The question addressed here is at which biaxial strain in the (001) plane the volume per atom of Ni2Cu3 (C2/m) comes to 11.405 Å³ within 0.020 Å³. Calculations with PBE in GPAW 26.7.0 provide the answer. Calculations are available only at the settings -2, -1, 0, +1 and +2 %.

Starting at 0 %, the calculation returns 11.505 Å³.

Physical reasoning fixes the next step. The present value is too high, and stretching a crystal usually gives it more volume, so the search continues with -1 %, giving 11.397 Å³. The target of 11.405 Å³ is thereby met within the tolerance, and the search ends after two runs.